## Finding a crystal with a given volume per atom among crystals that contain scandium

There are 17 crystals that contain scandium to choose from. The aim is a volume per atom of 12.8 Å³, within 0.3 Å³. Candidates are calculated one after the other with PET-OMAD-S+D3(BJ) in UPET. We already know the mean atomic mass of all candidates. It is listed below.

| candidate | structure | mean atomic mass (u) |
|---|---|---|
| YSc2AlN4 | I4/mmm | 33 |
| Sc2Al3Ga2N7 | Cm | 29 |
| Sc2GeTe3Se | Imm2 | 89 |
| YSc2GaN4 | R3m | 38 |
| Sc2AlInN4 | C2/m | 36 |
| YScAl2N4 | P3m1 | 30 |
| YSc2N3 | C2/m | 37 |
| Sc2AlInN4 | P3m1 | 36 |
| Sc3GaN4 | C2/m | 33 |
| ScN | rock salt | 29 |
| Y4ScInN6 | Cm | 50 |
| Y2Sc3AlN6 | C2/m | 35 |
| Y2ScAlN4 | Cm | 38 |
| Y3Sc2N5 | R-3m | 43 |
| LiScS2 | R-3m | 29 |
| ScAlO3 | R32 | 24 |
| Sc3InN4 | C2/m | 38 |

Earlier results suggest a rule that holds for crystals that contain scandium. Where the mean atomic mass is higher, the volume per atom is mostly larger as well. We follow this rule in choosing candidates. The search starts with YSc2GaN4, which gives 11.2 Å³. Too low. We move to a higher mean atomic mass and select Y3Sc2N5, with 43 u. There the value is 12.7 Å³. This is the crystal we were looking for.